The question is which of 14 crystals of space group Pmm2 has an effective electron mass of 0.219 mₑ, within 0.020 mₑ. The effective electron mass is calculated for one candidate at a time with PBE in VASP.

The candidates and their band gaps, as obtained in earlier calculations, are as follows:

| candidate | band gap (eV) |
|---|---|
| Zr2SeO3 | 1.383 |
| Y2Sc3AlIn2N8 | 0.917 |
| Al5GaAs3P3 | 1.262 |
| BaZr2GeO6 | 3.215 |
| KLuZr2O6 | 3.643 |
| CsLuTeSe | 1.546 |
| Hf3GeO8 | 1.957 |
| ZnCdTe2 | 0.729 |
| Zn2Cd2TeSe2S | 0.555 |
| Sr2ZrHfO6 | 3.507 |
| Sc2GaInN4 | 1.571 |
| Al3InSb4 | 0.725 |
| CaZnAsI | 1.139 |
| Zr2SnPbO6 | 1.675 |

The choice of candidates is guided by earlier results for crystals of space group Pmm2, in which a larger band gap has mostly gone together with a larger effective electron mass.

The first candidate is Zr2SnPbO6, and its effective electron mass comes out at 0.363 mₑ. That is too high, so the next candidate should have a band gap that is smaller: CaZnAsI, with 1.139 eV. It gives 0.222 mₑ. So CaZnAsI is the answer, giving 0.222 mₑ, and the search needed two runs.